## Identifying a crystal of specified mean nearest-neighbour distance among crystals that contain mercury

The task is to identify which of 11 crystals that contain mercury has a mean nearest-neighbour distance of 2.6021 Å, within 0.0200 Å. The mean nearest-neighbour distance is calculated with optB88-vdW in SIESTA, one candidate at a time. The following table gives the known mean atomic mass for every candidate.

| candidate | mean atomic mass (u) |
|---|---|
| Cu2HgSnSe4 (I-42m) | 95 |
| La2Hg3Pt3 (Amm2) | 183 |
| HgSe (wurtzite) | 140 |
| HfHgCO (P3m1) | 102 |
| HgS (wurtzite) | 116 |
| HgTe (wurtzite) | 164 |
| HgTe (zinc blende) | 164 |
| HgPt3 (Cu3Au type) | 196 |
| Hg7Se3S4 (R3m) | 126 |
| Mg3HgGe2Se8 (C2) | 75 |
| Mg3HgSeS3 (P3m1) | 56 |

For crystals that contain mercury, earlier results indicate that the mean nearest-neighbour distance is mostly larger where the mean atomic mass is higher. This trend is used to choose the next candidate.

1. Starting with HfHgCO, one obtains a mean nearest-neighbour distance of 2.0580 Å.
2. The value is below the target. A higher mean atomic mass is therefore sought, and HgPt3 (196 u) is calculated next, giving 2.8845 Å.
3. This is too high, so a crystal with a lower mean atomic mass is taken next. The choice is HgSe, with a mean atomic mass of 140 u, and it gives 2.6722 Å.
4. A linear estimate from the two latest results gives a mean atomic mass of approximately 122 u. Of the candidates not yet calculated, Hg7Se3S4 lies nearest at 126 u, and it yields 2.6273 Å.
5. A linear estimate from the last two results places the target near a mean atomic mass of 118 u. The nearest remaining candidate is HgS, with 116 u, which yields 2.5953 Å.

This crystal therefore meets the target of 2.6021 Å, and the search concludes after five runs.